We search among 15 crystals that contain oxygen for one with a minimum direct gap of 3.92 eV within 0.20 eV, computing one candidate after the other with r2SCAN in Quantum ESPRESSO. Before these calculations, LDA relaxes the crystal structures. The mean atomic mass is known beforehand for every candidate, as the table shows.

| candidate | mean atomic mass (u) |
|---|---|
| Ta2O5 (I4/mmm) | 63.1 |
| Mg3ZnO4 (P4/mmm) | 25.3 |
| Na2TaNbO6 (R3) | 41.6 |
| LaScAl2O6 (R32) | 33.4 |
| MgO (zinc blende) | 20.2 |
| Ba2ZrTiO6 (Pmm2) | 51.0 |
| WO3 (P-42_1m) | 58.0 |
| ScAlO3 (R-3) | 24.0 |
| Si2CO6 (C2) | 18.2 |
| MgZnO2 (R-3m) | 30.4 |
| BaTiO3 (cubic perovskite) | 46.6 |
| KNO3 (Pnma) | 20.2 |
| Cu2O (Pn-3m) | 47.7 |
| KLaTi2O6 (P4/mmm) | 37.0 |
| Li2TaNbO6 (R3) | 38.4 |

Earlier results on crystals that contain oxygen guide the search. In that group, crystals whose mean atomic mass is higher mostly have a smaller minimum direct gap. First we compute MgO and find a minimum direct gap of 4.41 eV. The value lies above the target, so the next candidate has a higher mean atomic mass: ScAlO3 at 24.0 u, giving 5.34 eV. ScAlO3 goes against the rule of thumb and moves away from the target. The mean atomic mass alone does not decide, and we go on. We need a higher mean atomic mass and take KLaTi2O6, with 37.0 u. It returns 2.68 eV. A straight line through the last two results places the target at a mean atomic mass of about 30.9 u. Among the remaining candidates, MgZnO2 comes nearest, with 30.4 u, and gives 3.95 eV. With this the target 3.92 eV is reached, and this crystal is our answer. The search uses four runs.